# Progress on matching a set effective electron mass among crystals that contain aluminium

Using LDA in GPAW, we searched among 12 crystals that contain aluminium for one whose effective electron mass is 0.29 mₑ, allowing a deviation of 0.01 mₑ, and calculated the candidates one by one.

The minimum direct gap of each candidate is known from earlier calculations and is listed in the table below.

```
candidate    structure  minimum direct gap (eV)
AlP        zinc blende                     3.22
AlGa3P4           P3m1                     1.42
Al3GaSb4         P-43m                     0.70
Al2GaBAs4        P-42m                     0.98
Al3Sb2As         I-4m2                     0.89
SrAlSiH           P3m1                     1.31
AlIn2Sb3          Imm2                     0.30
LiAlSe2           R-3m                     1.99
Al2GaAs3         I-4m2                     1.25
Al2CS              R3m                     1.67
Al3Ga4As7           Cm                     1.06
AlGa2As2P        I-4m2                     1.29
```

Earlier results for crystals that contain aluminium show that those with a larger minimum direct gap mostly also have a larger effective electron mass, and this was used to guide the choice of candidates.

For Al3GaSb4, the first candidate, the effective electron mass turned out to be 0.11 mₑ. Since the value lay below the target, the next candidate was Al2CS, which has a larger minimum direct gap of 1.67 eV, and its calculation returned 0.32 mₑ. From a linear estimate based on the last two results we expected the target near a minimum direct gap of 1.53 eV, so we took AlGa3P4, the closest remaining candidate at 1.42 eV, and obtained 0.29 mₑ. That matches the target of 0.29 mₑ, and the search was complete.